Which pressure gives KLuS2 (R-3m) the wanted maximum zone-centre phonon frequency without LO shift

Here I determine the pressure at which KLuS2 (R-3m) reaches a maximum zone-centre phonon frequency without LO shift of 285.6 cm⁻¹, within 0.5 cm⁻¹, by calculation with PBEsol in SIESTA. Only the following settings can be computed: 0, 0.5, 1 and 2 GPa.

My first calculation is at 0 GPa, and the result is 283.2 cm⁻¹.

Starting from the extreme setting gave a value that is too low, so I move inward to 0.5 GPa. The result is 285.6 cm⁻¹. I am now within the tolerance of the target and stop after two runs.